# Search over share of P replaced by Sb for a target lattice parameter a of GaIn4P5 (Imm2)

Which share of P replaced by Sb gives GaIn4P5 (Imm2) a lattice parameter a of 4.53 Å, within 0.02 Å? Runs with PET-OMAD-S in UPET settle it. Runs can be done only at 0, 40, 60, 80 and 100 %.

The first run, at 80 %, gives 4.43 Å.

The value falls short of the target. To find the direction, a second run is made at 100 %. It gives 4.54 Å.

After two runs, the search ends at 100 % with 4.54 Å, which meets the target of 4.53 Å.